The task is to find a crystal among 17 crystals of three elements whose band gap is 1.424 eV. A deviation of 0.100 eV is allowed. We calculate one candidate after another with LDA+U in GPAW. These calculations start from structures relaxed with r2SCAN. The mean atomic mass is already known for each candidate. The table lists it.

| candidate | structure | mean atomic mass (u) |
|---|---|---|
| LaVO4 | I4_1/amd | 42.3 |
| TaFeO4 | Cmmm | 50.1 |
| AlAuO2 | P3m1 | 64.0 |
| CuSnO3 | R-3 | 46.1 |
| YVO4 | I4_1/amd | 34.0 |
| LiAlO2 | P3m1 | 16.5 |
| MnSO4 | Cmcm | 25.2 |
| Cu2PbO3 | Cmmm | 63.7 |
| MnHO2 | Cmcm | 22.0 |
| BaCuO2 | Pmma | 58.2 |
| MgZnO2 | R-3m | 30.4 |
| Cu2PbO2 | I4_1/amd | 73.3 |
| CrBO3 | R-3c | 22.2 |
| NbCrO4 | I-4m2 | 34.8 |
| Pd2PbO3 | Cmmm | 78.0 |
| HfVO4 | Pmc2_1 | 48.9 |
| GaBO3 | R-3c | 25.7 |

For crystals of three elements, earlier results link two properties. A higher mean atomic mass mostly comes with a smaller band gap. We pick candidates with this in mind. First comes YVO4. The calculated band gap is 3.123 eV. The result is above the target. The next candidate should have a higher mean atomic mass. We take BaCuO2, whose mean atomic mass is 58.2 u. It gives 0.000 eV. Draw a straight line through the last two points. It meets the target at a mean atomic mass of about 47.2 u. We take CuSnO3, with 46.1 u, which gives 0.000 eV. The result is below the target. The next candidate should have a lower mean atomic mass. We take NbCrO4, whose mean atomic mass is 34.8 u. It gives 1.393 eV. The result is close enough to the target. This crystal is the answer.